This search seeks the biaxial strain in the (001) plane for which MnFeNi6 (P4/mmm) has a maximum atomic spin moment of 3.13 μB, with a tolerance of 0.01 μB. Each run is a PBEsol calculation performed in VASP. Calculations are available only at the following settings: -3, -2, -1 and 0 %.

Starting at 0 %, one obtains 3.21 μB. The initial calculation was made at an extreme setting and produced a value above the target. This leaves only settings on one side, and the search proceeds to -2 %, for which the result is 3.15 μB.

A straight line through the last two results reaches the target at about -2.7 %. The nearest available setting, -3 %, gives 3.13 μB. This is within the tolerance around the target, and no further runs are needed. The search required three runs in total.